This search determines the share of Se replaced by S that gives Pb2TeSe (Pmmm) a volume per atom of 31.9 Å³ within 0.1 Å³. Each run is an r2SCAN calculation in the unnamed plane-wave code. Only the following settings can be computed: 0, 33.3, 66.7 and 100 %.

At 66.7 %, the first calculation gives 31.3 Å³. This is below the target, and one run does not show which direction raises it, so a second run is made at 0 %. It gives 32.2 Å³. The linear estimate from the last two runs is about 22 %. The closest setting that can be run is 33.3 %, and it gives 31.9 Å³. This is within the tolerance, and the search ends here.